**Screening crystals of space group Cmc2_1 for a target band gap**

The task is to find a crystal with a band gap of 5.180 eV among 8 crystals of space group Cmc2_1. A result within 0.040 eV counts. We run optB88-vdW in SIESTA 5.4.2, one candidate at a time. The table below lists the volume per atom for each candidate. These values come from earlier calculations.

| candidate | volume per atom (Å³) |
|---|---|
| RbNaS3 | 27.44 |
| SnO | 18.24 |
| GeSnO2 | 16.99 |
| GeO | 15.37 |
| GeSnS2 | 24.29 |
| GeSnSe2 | 27.28 |
| LiSi2N3 | 9.98 |
| RbKS3 | 28.18 |

We can use a trend seen in crystals of space group Cmc2_1. Those with a larger volume per atom mostly have a smaller band gap.

We begin with SnO. Its calculated band gap is 1.346 eV. With the result below the target, the search moved to LiSi2N3, whose volume per atom is smaller at 9.98 Å³, and obtained 5.166 eV. This crystal is the one we were looking for.